Our question concerns Ba2TaBiO6 (C2/m): which strain along [010] under uniaxial stress yields a band gap of 2.155 eV within 0.010 eV? We proceed by running PBEsol calculations in VASP 6.6.1. Calculations are available only at -4.5, -3, -1.5 and 0 %, so the answer has to be one of these settings.

We begin at -1.5 % and obtain 2.260 eV. Too high so far. Since one run alone does not show which way to go, a second one follows at -3 %, yielding 2.154 eV.

This is within the tolerance, so the search ends here. For the record, interpolating between the runs gives about -2.99 % as the setting for exactly 2.155 eV.